Among 10 crystals of two elements, we seek one with an elastic constant C13 of 148.97 GPa within 6.00 GPa. The calculations use PBEsol as implemented in the unnamed code, one candidate at a time.

The table gives the volume per atom of the candidates, taken from earlier calculations.

```json
[
  {"candidate": "Cr2N (P-31m)", "volume per atom (Å³)": 9.3},
  {"candidate": "NbW4 (R-3m)", "volume per atom (Å³)": 16.0},
  {"candidate": "ScTi5 (P-62m)", "volume per atom (Å³)": 17.6},
  {"candidate": "VMo7 (P4/mmm)", "volume per atom (Å³)": 15.0},
  {"candidate": "CaCu2 (I4/mmm)", "volume per atom (Å³)": 17.5},
  {"candidate": "Ti5Se4 (I4/m)", "volume per atom (Å³)": 17.5},
  {"candidate": "Ta2Ni (I4/mcm)", "volume per atom (Å³)": 15.2},
  {"candidate": "CuIr3 (P-6m2)", "volume per atom (Å³)": 13.6},
  {"candidate": "Al5Cu (I4/mcm)", "volume per atom (Å³)": 16.1},
  {"candidate": "Ni3Pd (P6_3/mmc)", "volume per atom (Å³)": 11.5}
]
```

Previous results on crystals of two elements indicate that the elastic constant C13 is mostly lower where the volume per atom is larger. The search relies on this trend.

We start with Cr2N, which gives 251.70 GPa. The result is too high. We therefore pick a crystal with a larger volume per atom: CuIr3, at 13.6 Å³. It gives 193.78 GPa. This exceeds the target. The next candidate has a larger volume per atom. We choose Ta2Ni, with 15.2 Å³, which yields 148.99 GPa. This crystal is therefore the one sought, and the search ends.